Among 8 crystals that contain aluminium, the aim is to find a crystal with an effective electron mass of 0.16 mₑ, within 0.01 mₑ. Each candidate is calculated in turn, using WC in Elk 10.4.9. Before these calculations, the crystal structures had been relaxed with a different method, PBEsol. Each candidate's band gap has been calculated before, and the table below summarizes these results.

| candidate | structure | band gap (eV) |
|---|---|---|
| Al2AsP | R3m | 1.3 |
| YAlN2 | R-3m | 0.6 |
| Al4Sb3As | P-43m | 0.7 |
| Al3AsP2 | P3m1 | 1.2 |
| AlInAsP | Pmm2 | 1.0 |
| AlB3N4 | P-43m | 3.5 |
| ScAlInN3 | P3m1 | 1.6 |
| AlIn3N4 | P-43m | 0.5 |

The choice is guided by earlier results for crystals that contain aluminium, where the effective electron mass is mostly larger when the band gap is larger.

The search starts with ScAlInN3, and the calculation gives 0.53 mₑ. With the last result too high, AlIn3N4 is chosen next for its smaller band gap of 0.5 eV. Its calculation gives 0.07 mₑ. The linear estimate from the last two results is a band gap of about 0.7 eV. Among those left, Al4Sb3As lies closest (0.7 eV) and gives 0.17 mₑ. Since the result lies within the tolerance around the target of 0.16 mₑ, this crystal is the one sought, and the search is complete.